## Selection by density within a set of crystals of two elements

We look for a crystal among 14 crystals of two elements whose density is 7.3 g/cm³, to within 0.3 g/cm³. Each candidate is calculated in turn, using PBE in Quantum ESPRESSO. The following table gives the mean atomic mass of all candidates. These values were available before the search.

```
candidate   structure  mean atomic mass (u)
CuH2         P4_2/mnm                 21.85
HgSe2            Pa-3                119.51
Au2Pd          I4/mmm                166.79
Fe4Ni            Fmmm                 56.41
Ti2Ag          I4/mmm                 67.87
In2O3           P-3m1                 55.53
CoCu3            R-3m                 62.39
TaMo4            Fmmm                112.95
V2O3             Ia-3                 29.98
AgCl        rock salt                 71.66
CaPd        CsCl type                 73.25
BN          NiAs type                 12.41
MgAg3      Cu3Au type                 86.98
CdF2         fluorite                 50.14
```

For crystals of two elements, earlier results link the mean atomic mass and the density. Where the mean atomic mass is higher, the density is mostly higher. This guides the selection.

1. The search begins with Au2Pd, which gives a density of 16.3 g/cm³.
2. The value is above the target. The next candidate needs a lower mean atomic mass. In2O3 has 55.53 u and gives 7.1 g/cm³.

In2O3 gives 7.1 g/cm³, which meets the target. Two runs were made in all.